Dependence of the ionisation energy of As2Se3 (single layer) on biaxial strain in its plane

The aim was to find the biaxial strain in its plane at which the ionisation energy of As2Se3 (single layer) reached 5.407 eV, within 0.010 eV. This was determined by calculations with rev-vdW-DF2 in VASP. Structural relaxation had been carried out separately, with r2SCAN, prior to these calculations. Runs were possible only at the following settings: -1.2, 0, +1.2 and +2.4 %.

The search began at 0 %, where the result was 5.247 eV.

This was lower than the target. A single result did not show in which direction to move, so the calculation was repeated at +2.4 %, which gave 5.411 eV.

This met the target of 5.407 eV within the tolerance, and no further runs were made.

Interpolation between the runs indicated that exactly 5.407 eV would be reached at about +2.34 %.